The task is to determine at which biaxial strain in the (001) plane the density of Ge3Sn2 (Cm) comes to 5.306 g/cm³ within 0.008 g/cm³. Each run is a PBEsol calculation in SIESTA 5.4.2. Only the settings 0, +0.75, +1.5 and +2.25 % are open to calculation, so the search proceeds over this list alone.

A first calculation at 0 % yields 5.404 g/cm³.

So far the value is too high. Since stretching a crystal usually lowers its density, the next setting should lie on the side that corrects this, and we therefore try +0.75 %, which gives 5.354 g/cm³.

A linear estimate from the last two points puts the target at roughly +1.47 %, so the next run is at +1.5 %, the nearest setting we can use. It yields 5.303 g/cm³.

Since this is close enough to the target of 5.306 g/cm³, no further runs are needed.